Using VASP at the r2SCAN level, we search for the strain along [001] under uniaxial stress at which CsSnI3 (cubic perovskite) attains a transverse strain of 0.120 %, to within 0.020 %. The settings considered here are limited to -2, -1, +1 and +2 %.

Starting at +1 %, we obtain -0.114 %.
The result to date is too low. It is established that a crystal that is stretched in one direction usually shrinks across it, so the search continues with -2 %, for which a value of 0.234 % is obtained.
A linear estimate from the two latest runs gives approximately -1.0 %. Running at the nearest available setting, -1 %, yields 0.114 %.
The result agrees with 0.120 % to within the tolerance, so the search ends here, after three runs in total.